# Strain along [11-20] under uniaxial stress required for a target volume per atom in WMoSe4 (P-3m1)

The aim is to find the strain along [11-20] under uniaxial stress at which the volume per atom of WMoSe4 (P-3m1) reaches 19.67 Å³, within 0.03 Å³. This is determined from GFN1-xTB calculations in tblite 0.8.0. No runs can be made at settings other than -1.2, 0, +1.2 and +2.4 %.

Starting at 0 %, the result is 19.33 Å³.

The value so far is too low. Since stretching a crystal usually gives it more volume, the next setting is +2.4 %, which gives 19.66 Å³.

This is within the tolerance, and the search ends here.